Tuning the density of Cd3Pd (Cu3Au type) by strain along [001] under uniaxial stress

For Cd3Pd (Cu3Au type), the question is which strain along [001] under uniaxial stress gives a density of 10.197 g/cm³, with a tolerance of 0.004 g/cm³. The runs use PBEsol in VASP. Calculations are available only at -3, -1.5, 0, +1.5 and +3 %.

The calculation at +1.5 %, the first in the series, gives 10.165 g/cm³. So far the value is too low. It is known that stretching a crystal usually lowers its density, and this points to 0 % as the next setting. The calculation there gives 10.181 g/cm³. A linear estimate from the two latest runs gives about -1.5 %. Running at -1.5 %, the closest available setting, yields 10.197 g/cm³. This meets the target of 10.197 g/cm³ within the tolerance, which ends the search.